### Search for the biaxial strain in the (0001) plane that gives ZnO (wurtzite) a target density

Target: a density of 5.611 g/cm³ for ZnO (wurtzite), within 0.008 g/cm³, reached by adjusting the biaxial strain in the (0001) plane. Each run is a PBEsol calculation in Quantum ESPRESSO 7.5. The available settings are limited to 0, +1.2, +2.4 and +3.6 %.

At 0 %, the first result is 5.730 g/cm³.

The value so far is too high. Since stretching a crystal usually lowers its density, +2.4 % was run next. It gave 5.611 g/cm³. This is within the tolerance of the target, and the search ends.